## The share of S replaced by Se at which Na5InS4 (P2_1/m) attains a specified formation energy

At which share of S replaced by Se does the formation energy of Na5InS4 (P2_1/m) reach −0.9757 eV/atom, within 0.0030 eV/atom? This is determined here through PBEsol calculations in VASP. Results can be obtained at 0, 37.5, 50, 87.5 and 100 %. Intermediate or additional settings are not available.

The first run, at 100 %, gives −0.9669 eV/atom.

An extreme setting was used for the first run, and the resulting value exceeded the target. The remaining settings all lie on one side of it. Of these, 50 % came next and gave −0.9933 eV/atom.

The straight line through the previous two results meets the target at about 83 %. Taking the nearest available setting, 87.5 %, the value obtained is −0.9743 eV/atom.

With this result inside the tolerance, the search stops.